A crystal with a density of 4.46 g/cm³, within 0.10 g/cm³, was searched for among 10 crystals of space group I4/mmm that contain carbon. To this end, the density was computed with the unnamed code, using PBE, for one candidate at a time.

The table below summarizes the mean atomic mass of the candidates, which was known prior to the search.

```
candidate,mean atomic mass (u)
Si3C2,21.7
Zr3Ti2C5,42.9
ZrC4,27.9
TiC2,24.0
AlC,19.5
Ti2CCl2,35.7
Ti2C5,22.3
Zr2TiC3,44.4
WC3,55.0
Al2C,22.0
```

The choice of the next candidate was based on earlier results for crystals of space group I4/mmm that contain carbon, according to which a higher mean atomic mass is mostly accompanied by a higher density. The calculation for Zr2TiC3, chosen as the first candidate, yielded 6.05 g/cm³. A crystal with a lower mean atomic mass was required, since the result was too high. For Ti2CCl2, with 35.7 u, the calculation yielded 3.64 g/cm³. According to a linear estimate, the target corresponded to a mean atomic mass of about 38.7 u. The next candidate was Zr3Ti2C5 (42.9 u), which gave 5.94 g/cm³. The search was ended without a match after three runs. From the results obtained and the rule used to guide the search, the wanted crystal would be expected to have a mean atomic mass between 35.7 u and 42.9 u, but none of the untried candidates falls within this interval. The closest value was found for Ti2CCl2, at 3.64 g/cm³.